I search for the biaxial strain in the (001) plane that gives FeCo2Pd (I4/mmm) an in-plane stress of 5.1 GPa, within 0.7 GPa. The runs use PBEsol in Quantum ESPRESSO. The available runs cover -2.4, -1.2, +1.2 and +2.4 %, with nothing in between.

Starting at +1.2 %, I get a value of 3.0 GPa.
The value so far is too low. Since more stretching needs more tensile stress, I move to +2.4 %, which gives 5.4 GPa.
This meets the target 5.1 GPa within the tolerance, so no further runs are needed.